WC calculations in GPAW 26.7.0 locate the biaxial strain in the (0001) plane that gives CdZnS2 (P3m1) a mean nearest-neighbour distance of 2.378 Å, within 0.001 Å. We can run calculations only at -1, 0, +1 and +2 %.

Starting at +2 %, the result is 2.385 Å. The current result is too high, and stretching a crystal usually moves its atoms apart. The search therefore tries 0 % next and obtains 2.371 Å. A linear estimate from the last two results points to roughly +1.0 %, so the next run goes to +1 %, the closest available setting, and returns 2.378 Å. That meets the target of 2.378 Å within the tolerance, and the search stops.